I used MACE-MPA-0 in MACE to find which of 10 crystals that contain barium reaches an elastic constant C44 of 74 GPa. The tolerance was 3 GPa, and each run covered one candidate. Here is the formation energy of each candidate, taken from earlier calculations.

```
candidate    structure  formation energy (eV/atom)
BaNb2PbO6        Fm-3m                       −2.48
BaSr2CaSb2O       I4mm                       −1.59
BaAu4As2          R-3m                       −0.30
Ba2ZrHfP4         P4mm                       −1.04
Ba2TiNbO6       P4/mmm                       −3.08
BaMgC2O6          R-3m                       −2.33
Ba3Zr2HfO9      P4/mmm                       −3.43
BaZrS3            P3m1                       −1.52
BaNa2S2          P-3m1                       −1.48
CsBaI2Cl        P4/mmm                       −2.00
```

I went by a trend seen in earlier results for crystals that contain barium. Those with a higher formation energy mostly have a lower elastic constant C44.

The first candidate is Ba2ZrHfP4. Its elastic constant C44 comes out as 10 GPa. That is too low. So the next candidate has a lower formation energy: Ba2TiNbO6, at −3.08 eV/atom. It gives 85 GPa. The linear estimate from the last two results points to a formation energy near −2.78 eV/atom. The closest remaining candidate is BaNb2PbO6, with −2.48 eV/atom. Its result is 44 GPa. I stopped the search after three runs without a match. We were aiming for 74 GPa. The results and the search rule put the wanted formation energy between −3.08 eV/atom and −2.48 eV/atom. No candidate left untried has a formation energy in that window. The closest was Ba2TiNbO6, with 85 GPa.